For MgZnCdO3 (Cm), we search for the biaxial strain in the (001) plane that gives a volume per atom of 13.38 Å³ within 0.04 Å³, using SevenNet-l3i5 in SevenNet 0.13.0. The data set contains runs at -3, -1.5, 0, +1.5 and +3 % only.

At 0 %, the first calculation yields 13.77 Å³. So far the result is too high. Because stretching a crystal usually gives it more volume, the next run uses −3 % and obtains 13.36 Å³. This lies within the tolerance, so the search stops.